Our target is an elastic constant C11 of 339.70 GPa, with a tolerance of 10.00 GPa. The candidates are 15 crystals that contain scandium. We compute their elastic constants C11 one by one with PET-OMAD-S in UPET.

The table lists the formation energy of each candidate. These values come from earlier calculations.

\begin{tabular}{lrr}
\hline
candidate & structure & formation energy (eV/atom) \\
\hline
Y6ScAlN8 & R-3m & -1.753 \\
ScIn3N4 & Pm-3m & -0.360 \\
ScAlGaN3 & I4mm & -1.139 \\
Sc4InN5 & I4/m & -1.620 \\
Y2ScInN4 & P4mm & -1.376 \\
ScAl2N3 & I-4m2 & -1.493 \\
LuScPt2Bi2 & R3m & -0.952 \\
ScAlAu2 & Heusler & -0.734 \\
YSc2InN4 & R-3m & -1.438 \\
Sc3AlC & Pm-3m & -0.626 \\
Sc4In3N7 & R-3m & -1.101 \\
ScAl2Ga3N6 & P-4m2 & -1.053 \\
Sc5InN6 & P-3m1 & -1.710 \\
ScSe & rock salt & -1.701 \\
LaScPb & I4/mmm & -0.489 \\
\hline
\end{tabular}

Among crystals that contain scandium, a higher formation energy mostly goes with a lower elastic constant C11. This is known from earlier results. It helps us choose the next candidate.

1. First we take Y2ScInN4. Its elastic constant C11 is 315.29 GPa.
2. That value is too low. A lower formation energy should help, so we try YSc2InN4 (-1.438 eV/atom). The result is 345.42 GPa.

This is within the tolerance. So this crystal is the one we were looking for.